The search covers 11 crystals that contain phosphorus. The goal is a mean nearest-neighbour distance of 2.6554 Å, within 0.0200 Å. One by one, candidates get a PBE calculation in Quantum ESPRESSO. Here are the candidates with their mean atomic mass, which is already known.

\begin{tabular}{lrr}
\hline
candidate & structure & mean atomic mass (u) \\
\hline
Be3InSb2P & P-6m2 & 59.48 \\
ScZr2Ru3P3 & Amm2 & 69.28 \\
Al2GaInP4 & P-4m2 & 45.30 \\
LiHgP & half-Heusler & 79.50 \\
Al4AsP2N & R3m & 32.35 \\
Al3SbAsP & P3m1 & 51.43 \\
CuRu2P2I2 & F-43m & 83.06 \\
Cs4VInP4 & I222 & 82.13 \\
Ga2PN & P3m1 & 46.11 \\
Ga2PCl & R-3m & 51.47 \\
Al5SbAs3P & Imm2 & 51.24 \\
\hline
\end{tabular}

The choice follows a trend seen in earlier results for crystals that contain phosphorus. In these crystals, the mean nearest-neighbour distance mostly rises with the mean atomic mass. A higher mean atomic mass usually means a larger mean nearest-neighbour distance.

The search begins with ScZr2Ru3P3. The calculation gives 2.5436 Å.

That falls short. Next is LiHgP, whose mean atomic mass is higher at 79.50 u. The calculation yields 2.6673 Å.

That matches the target of 2.6554 Å. The search ends here, after two runs.